The aim here is to find the pressure at which SiH9C3Cl (P2_1/m) has a lattice parameter b of 7.070 Å, give or take 0.040 Å. Each run uses r2SCAN+D3(BJ)-ATM in the unnamed code. Runs can be done only at 0, 2, 4 and 8 GPa, and at no other settings.

The first run, at 0 GPa, gives 7.610 Å. The current value is too high. It is known that pressure usually shortens the lattice parameters, so 2 GPa is the sensible next setting. It gives 7.189 Å. That moved in the right direction, though not far enough. Going on to 8 GPa gives 6.765 Å. The last two runs, joined by a straight line, suggest about 3.7 GPa. At 4 GPa, the nearest setting on offer, the result is 6.993 Å. This one has no exact answer. 2 GPa and 4 GPa sit next to each other and their results enclose 7.070 Å, but both are outside the tolerance. 4 GPa gives the closest value, 6.993 Å. Drawing a straight line between the two results, the target would be reached at around 3.2 GPa.